The elastic constant C13 of 16 crystals of space group P-3m1 is calculated one by one with MACE-MPA-0 (MACE) until one reaches 55.1 GPa within 6.0 GPa. From earlier calculations, mean nearest-neighbour distance is already available for each candidate:

| candidate | mean nearest-neighbour distance (Å) |
|---|---|
| Ti4Al2CO | 2.277 |
| Ba3ZrPb2O9 | 2.317 |
| Hf5NbN6 | 2.247 |
| Hf5MoC4 | 2.228 |
| Zr4Al2CO | 2.453 |
| Gd2O3 | 2.322 |
| Hf4Al2CO | 2.421 |
| In2AgAu2 | 2.832 |
| Fe3Co2Pd | 2.463 |
| TiTaN2 | 2.177 |
| Fe5Pd | 2.562 |
| LaCd2Ge2 | 2.846 |
| MnZnTe2 | 2.897 |
| Ga3Ag2 | 2.687 |
| CrAuTe2 | 2.853 |
| Ti8Al2C3N3 | 2.196 |

The choice of candidates relies on earlier results for crystals of space group P-3m1, in which a larger mean nearest-neighbour distance has mostly come with a lower elastic constant C13.

The first candidate, Ba3ZrPb2O9, gives 79.5 GPa.

Too high, so the search moves to a larger mean nearest-neighbour distance. Zr4Al2CO, with 2.453 Å, gives 90.1 GPa.

Away from the target with Zr4Al2CO, contrary to what mean nearest-neighbour distance suggested. Continuing the search. To bring the value down, a larger mean nearest-neighbour distance was needed. Ga3Ag2, at 2.687 Å, was calculated and returned 51.2 GPa.

This is the crystal sought. Search closed.